For TaAlO4 (I4_1md), we need the biaxial strain in the (001) plane at which its minimum direct gap comes to 4.50 eV within 0.01 eV. We find it with HSE06@PBE runs in GPAW. The structures had been relaxed beforehand with PBE. We can run at -1.5, 0, +1.5 and +3 % only.

At +1.5 %, the first result is 4.66 eV. This lies above the target. A second run at +3 % sets the direction and gives 4.75 eV.

From a straight line through the two latest results, the target should lie near −1.2 %. The closest setting, −1.5 %, gives 4.50 eV. The target of 4.50 eV is thus met within the tolerance after three runs.